Using SevenNet-l3i5 in SevenNet, we look for the strain along [100] under uniaxial stress that brings the volume per atom of Sr4InAuN2 (Amm2) to 25.647 Å³, allowing a tolerance of 0.020 Å³. Calculations are available only at the following settings: 0, +1.2, +2.4 and +3.6 %.

The search opens with a run at 0 %, which gives 25.416 Å³. The current value is too low, and the physics offers a clear guide here: stretching a crystal usually gives it more volume. Following this, the search turns to +2.4 %, where the value is 25.656 Å³. With the result now inside the tolerance, the search ends. It required two runs in all.